How the band gap of BaTiO3 (cubic perovskite) responds to biaxial strain in the (110) plane

We seek the biaxial strain in the (110) plane for which the band gap of BaTiO3 (cubic perovskite) equals 1.750 eV within 0.010 eV. The calculations are done with PBE using Quantum ESPRESSO. The set of possible settings was limited to 0, +0.8, +1.6 and +2.4 %.

A first calculation at +1.6 % returns 1.690 eV.

The target is higher than this. A second point at +0.8 % is taken to find the direction. It returns 1.755 eV. The result falls within the tolerance. In total, the search took two runs.